I ran r2SCAN+D3(BJ) in VASP to find the pressure at which SiGe2C (P-6m2) reaches a lattice parameter a of 3.6526 Å. The tolerance was 0.0005 Å. I can only run it at 0, 0.5, 1 and 1.5 GPa.

At 0 GPa, the first result is 3.6554 Å.

Right now the value is too high. Since pressure usually shortens the lattice parameters, I moved to 0.5 GPa. The value there is 3.6528 Å. That is close enough to the target of 3.6526 Å, and I stopped there.